The target was an electron affinity of 4.4 eV, with a tolerance of 0.2 eV, and the candidates were 9 films that contain titanium. Each run used LDA+U in SIESTA and covered a single candidate. The calculations started from structures that had been relaxed with PBEsol.

The band gap of each candidate was already known from earlier calculations and is listed below.

```
candidate       crystal structure    film  band gap (eV)
Sr2ZrTiO6(100)               I4/m   5.6 Å          3.936
MgTi2O5(001)                 Cmcm  15.0 Å          2.587
TiSiO4(010)                  Cmmm   9.5 Å          0.863
HfTiO4(001)                  P2_1   5.1 Å          3.146
MgTiO3(11-20)                 R-3   5.1 Å          3.451
Ti2O3(100)                   Pnma   3.9 Å          0.482
Sr2HfTiO6(100)               I4/m   5.6 Å          3.890
ZrTiO4(100)                 I-4m2   7.8 Å          3.160
TiGeO4(010)                  Cmmm   6.4 Å          2.079
```

Among films that contain titanium, earlier results showed that the electron affinity was mostly smaller where the band gap was larger. The search followed this trend. The search started with Sr2ZrTiO6(100). Its electron affinity was 1.4 eV. The value lay below the target, so the search moved to a smaller band gap. For TiGeO4(010), with 2.079 eV, the calculation gave 5.9 eV. From the last two results, a linear estimate gave a band gap of about 2.698 eV. Of those not yet calculated, MgTi2O5(001) was nearest at 2.587 eV. It gave 3.6 eV. After three runs, the search was stopped. The results gathered and the guiding rule placed the band gap of the wanted crystal between 2.079 eV and 2.587 eV, but no remaining candidate had a value there. Of the crystals computed, MgTi2O5(001) came closest, with 3.6 eV.